# NbN (WC type): finding the biaxial strain in the (11-20) plane that gives the wanted density

We want the density of NbN (WC type) to be 8.20 g/cm³, give or take 0.01 g/cm³. The setting we change is the biaxial strain in the (11-20) plane. Each run is a PBE calculation in CP2K. Pick from -0.75, 0, +0.75 and +1.5 %. Those are the only settings we can run.

Our first setting is 0 %. It gives 8.11 g/cm³.

The last value was too low. Since stretching a crystal usually lowers its density, the right move is toward -0.75 %. The result there is 8.20 g/cm³.

Good, that is within the tolerance. No more runs are needed.